Out of 10 crystals that contain selenium, which one has a longitudinal speed of sound of 4.48 km/s, within 0.06 km/s? We calculate longitudinal speed of sound one candidate at a time with PET-OMat-S in UPET 0.3.1.

For guidance, this is the known mean atomic mass of each candidate:

| candidate | mean atomic mass (u) |
|---|---|
| Ga2Cu2Se3S (C2) | 66.94 |
| SrAlGaSe4 (P4/nbm) | 71.46 |
| Mg3Cu3SeS5 (P3m1) | 41.90 |
| Ni6SbSe2 (I4mm) | 70.21 |
| MgZn3Se4 (P3m1) | 67.04 |
| ZnBe3Se3S (R3m) | 45.17 |
| Co2SeS (P-6m2) | 57.22 |
| NaLiCu2Se2 (P4mm) | 52.49 |
| Cd2SnTe2Se (P-3m1) | 112.95 |
| Ba2CuMoSe6 (I4/m) | 90.80 |

So to pick the next candidate, we lean on what earlier results show for crystals that contain selenium: those with a higher mean atomic mass mostly have a lower longitudinal speed of sound. We start with MgZn3Se4, and its longitudinal speed of sound comes out at 4.28 km/s. This is too low. A crystal with a lower mean atomic mass is next. This is Co2SeS, with a mean atomic mass of 57.22 u. It gives 4.73 km/s. From a straight line through the last two results, the target sits at about 62.68 u in mean atomic mass. Nearest of the remaining candidates is Ga2Cu2Se3S (66.94 u), which gives 4.47 km/s. That matches the target of 4.48 km/s within the tolerance, so this crystal is the one we wanted.